### Finding a given volume per atom among crystals of space group R-3

Calculations with PBEsol+D3(BJ) in SIESTA 5.4.2 are used, one candidate at a time, to find which of 9 crystals of space group R-3 reaches a volume per atom of 19.8 Å³, allowing 0.3 Å³.

The candidates are listed below together with their known mean atomic mass.

```
candidate  mean atomic mass (u)
ZnSnO3                       46
ZnCdC2O6                     30
GaInS3                       56
MgGeO3                       29
ZnGeO3                       37
Al2O3                        20
ZnSiO3                       28
CdGeO3                       47
AlGaS3                       39
```

For crystals of space group R-3, earlier calculations indicate that where the mean atomic mass is higher, the volume per atom is mostly larger as well. This trend steers the search. Starting with ZnGeO3, the calculation gives 9.9 Å³. That is too low, so a crystal with a higher mean atomic mass is chosen next: GaInS3, whose mean atomic mass is 56 u. It gives 19.8 Å³. The value is close enough to the target of 19.8 Å³, so the search ends with this crystal.